## A search among point defects in crystals that contain niobium for a given defect formation energy

To find a crystal among 9 point defects in crystals that contain niobium whose defect formation energy equals 4.0 eV within 0.2 eV, we calculated the defect formation energy candidate by candidate using PBE in VASP. The table below lists the maximum shift of a host atom of each candidate, as known from earlier calculations.

```
candidate   crystal structure                                             defect  max. shift of a host atom (Å)
Nb3W2C2N3                P3m1          C vacancy (site 1 of 2), cell of 39 atoms                           0.03
TaNbB2O8                I-4m2                Nb-on-Ta antisite, cell of 48 atoms                           0.00
BaSrNb2O6               Fm-3m                  Sr interstitial, cell of 31 atoms                           1.25
TiNbSi4                  Amm2  Ti-on-Si antisite (site 3 of 4), cell of 30 atoms                           0.13
Ti2TaNbRu4             P4/mmm                Nb-on-Ru antisite, cell of 32 atoms                           0.04
Nb2AlC               P6_3/mmc                        C vacancy, cell of 31 atoms                           0.02
TaNb5N6                  Pmm2  Ta-on-Nb antisite (site 1 of 3), cell of 24 atoms                           0.01
NbCo2             cubic Laves                       Nb vacancy, cell of 23 atoms                           0.31
Li2TaNbO6                  R3         Li vacancy (site 2 of 2), cell of 39 atoms                           0.16
```

Among point defects in crystals that contain niobium, earlier results indicate that a larger maximum shift of a host atom is mostly accompanied by a higher defect formation energy. This relation was used to select the next candidate.

The initial calculation, for the Nb-on-Ta antisite in TaNbB2O8, gives 0.6 eV.

This is below the target, so we turned to a crystal with a larger maximum shift of a host atom, namely the Nb vacancy in NbCo2 (0.31 Å), which gives 2.3 eV.

As the value lies below the target, the search continued with the Sr interstitial in BaSrNb2O6, which has a larger maximum shift of a host atom of 1.25 Å and gives 6.2 eV.

The search does not yield a crystal with the desired properties. On the basis of the results already in hand and the rule that directed the choice of candidates, such a crystal would have a maximum shift of a host atom from 0.31 Å to 1.25 Å, but none of the untried candidates lies in this range. The nearest approach to it came from the Nb vacancy in NbCo2, with 2.3 eV.